The runs below search 8 crystals of the CdI2 type for one whose Fermi velocity is 3.077 ×10⁵ m/s, allowing 0.100 ×10⁵ m/s either way. Each run covers one candidate and uses LDA in the unnamed plane-wave code. The table below lists the mean atomic mass of each candidate, which was known before the search began.

```
candidate  mean atomic mass (u)
Co2W                      100.6
Nb2W                      123.2
RhTe2                     119.4
PtTe2                     150.1
VTe2                      102.0
WMo2                      125.2
HfTe2                     144.6
PtSe2                     117.7
```

The choice of candidates is guided by earlier results for crystals of the CdI2 type. In these, a higher mean atomic mass has mostly come with a higher Fermi velocity. The search starts with Co2W, whose Fermi velocity turns out to be 2.468 ×10⁵ m/s. That is below the target. The next candidate therefore has a higher mean atomic mass: VTe2, at 102.0 u, which gives 3.082 ×10⁵ m/s. It matches the target of 3.077 ×10⁵ m/s, so the search ends here.